Among 10 crystals of space group Cmmm, which one reaches a formation energy of -1.54 eV/atom, within 0.06 eV/atom? We calculate the formation energy with PBEsol in Quantum ESPRESSO 7.5, candidate by candidate.

For each candidate, earlier calculations provide the mean nearest-neighbour distance. These values are collected below.

| candidate | mean nearest-neighbour distance (Å) |
|---|---|
| SiGe2SnO8 | 1.86 |
| TaAsS4 | 2.43 |
| TaAsO4 | 2.00 |
| VInO4 | 1.90 |
| MnNi2Pt | 2.57 |
| SrLaCu4Si4 | 2.55 |
| Al3Pt5 | 2.60 |
| Y3AlN4 | 2.30 |
| InTl2Br3 | 3.37 |
| Ti2NbN3 | 2.11 |

We know something from earlier results. In crystals of space group Cmmm, the formation energy is mostly higher when the mean nearest-neighbour distance is larger. The search uses this.

We calculate SiGe2SnO8 first. Its formation energy is -1.94 eV/atom. The result is too low. Ti2NbN3 has a larger mean nearest-neighbour distance, namely 2.11 Å. It comes out at -1.71 eV/atom. The linear estimate from the last two results is a mean nearest-neighbour distance of about 2.29 Å. Among the remaining candidates, Y3AlN4 is nearest, with 2.30 Å. The result is -1.54 eV/atom. That crystal meets the target of -1.54 eV/atom. The search ends after three runs.